Among 13 crystals that contain caesium, one with a band gap of 4.951 eV, within 0.200 eV, is sought. Calculations use PBE in FLEUR MaX-R8.1, one candidate per run.

Each candidate's mean atomic mass is known in advance:

| candidate | mean atomic mass (u) |
|---|---|
| CsKAu2 (P4/mmm) | 141.49 |
| Cs3Rb2KBr3Cl3 (Cmm2) | 79.57 |
| CsKF2 (P4/mmm) | 52.50 |
| Cs2SnPbBr3Cl3 (Pm) | 93.78 |
| CsCuI3 (P6_3/mmc) | 115.43 |
| Cs4RbBr2Cl3 (P4/mmm) | 88.33 |
| Cs2Ge2Br3Cl3 (P-4m2) | 75.71 |
| Cs2SnCl6 (Fm-3m) | 66.36 |
| CsPbI3 (P4/mbm) | 144.16 |
| Cs2SnF6 (P-3m1) | 55.39 |
| CsNaAu2 (P4/mmm) | 137.46 |
| CsRbAu2 (P4/mmm) | 153.08 |
| Cs4TlF5 (C2/m) | 83.10 |

In earlier results for crystals that contain caesium, the mean atomic mass and the band gap mostly move in opposite directions. A candidate with a higher mean atomic mass is therefore expected to have a smaller band gap. The search starts with CsRbAu2: band gap is 0.746 eV. To raise the value, Cs4TlF5 (mean atomic mass 83.10 u, so lower) is tried: 4.457 eV. Linear estimate: mean atomic mass near 73.78 u. The nearest remaining candidate, Cs2Ge2Br3Cl3 at 75.71 u, gives 0.880 eV. For Cs2Ge2Br3Cl3, the result departs from the target despite its mean atomic mass. The search goes on. To raise the value, CsKF2 (mean atomic mass 52.50 u, so lower) is tried: 4.996 eV. The result lies within the tolerance, so the search stops at this crystal.